Among 9 crystals of space group P4/nmm, we seek one whose elastic constant C12 is 265 GPa, to within 5 GPa. Each candidate is calculated in turn with HSE06, using the unnamed code.

We begin from the values of volume per atom found in earlier calculations, which are given for each candidate in the table.

| candidate | volume per atom (Å³) |
|---|---|
| ScHfSn | 23.41 |
| ZrNiGe2 | 16.07 |
| TaNbN | 12.96 |
| TaCrN | 10.89 |
| ZrCoGe2 | 15.84 |
| ZrTiCu | 17.46 |
| ZrTiAg | 19.15 |
| TaPd | 16.35 |
| ScHfAl | 22.23 |

For crystals of space group P4/nmm, earlier results indicate that the elastic constant C12 is mostly lower where the volume per atom is larger. The choice of candidate is guided accordingly.

The first calculation, for ScHfAl, yields an elastic constant C12 of 92 GPa.

Too low a value calls for a smaller volume per atom. The next candidate is TaNbN, at 12.96 Å³, and it yields 176 GPa.

The result falls short of the target. We therefore turn to TaCrN, whose volume per atom is smaller at 10.89 Å³, and obtain 264 GPa.

The value is within the tolerance of the target, and this crystal is the one sought.